The task is to find the strain along [001] under uniaxial stress at which the uniaxial stress of ZnS (zinc blende) reaches 1.172 GPa, within 0.100 GPa. This is determined by calculations with vdW-DF3-opt1 in Quantum ESPRESSO. Calculations are available only at the following settings: -2, -1, +1 and +2 %.

Run 1 at -1 % gives -0.553 GPa.

The current result is too low. Since more stretching needs more tensile stress, the next run uses +2 %, on the side this indicates. It gives 1.184 GPa.

The result is within the tolerance, so no further runs are needed. Total: two runs.